**Screening crystals that contain gallium by minimum direct gap**

We have 11 crystals that contain gallium and want the one whose minimum direct gap is 0.904 eV, give or take 0.100 eV. Using LDA in SIESTA 5.4.2, we compute the minimum direct gap candidate by candidate. We start from known values. Earlier calculations give the following formation energies:

| candidate | structure | formation energy (eV/atom) |
|---|---|---|
| LiGaNCl | R3m | -1.27 |
| Sc2GaInO6 | R3 | -3.02 |
| SrTiGaIr | F-43m | -0.22 |
| Al3Ga2AsP4 | R3m | -0.49 |
| GaIn6P7 | R3 | -0.23 |
| GaInO3 | R32 | -2.03 |
| Al2GaAs3 | I-4m2 | -0.44 |
| Al5GaN6 | P3m1 | -1.76 |
| GaAgTe2 | I-42d | -0.14 |
| ScGaO3 | I4/mcm | -2.90 |
| YGa5N6 | P-3m1 | -0.74 |

The choice is guided by earlier results for crystals that contain gallium, in which those with a higher formation energy mostly have a smaller minimum direct gap.

The first candidate, GaAgTe2, comes out at 0.273 eV. That is too low, so next we take a crystal with a lower formation energy: YGa5N6, whose formation energy is -0.74 eV/atom. It gives 0.703 eV. By a linear estimate, the target should sit at a formation energy near -1.02 eV/atom. So we try LiGaNCl, whose formation energy of -1.27 eV/atom is closest, and obtain 2.689 eV. Let's close this search. Our rule and the runs so far tell us the right crystal should sit between -1.27 eV/atom and -0.74 eV/atom in formation energy. There is no remaining candidate in that interval. Of everything we computed, YGa5N6 came closest, with 0.703 eV.